### The lattice parameter c of Ge2Pb5C3 (P3m1) as a function of pressure

Calculations with r2SCAN, run in VASP, were set up to find the pressure at which the lattice parameter c of Ge2Pb5C3 (P3m1) reached 19.155 Å, give or take 0.020 Å. Only a fixed set of settings was available for the simulations: 0, 0.5, 1 and 1.5 GPa.

The search began at 0 GPa, which gave 19.440 Å. The value so far was too high. Since pressure usually shortens the lattice parameters, the next run used 1 GPa, which gave 19.148 Å. This result fell within the tolerance, so no further runs were needed. In all, the search took two runs.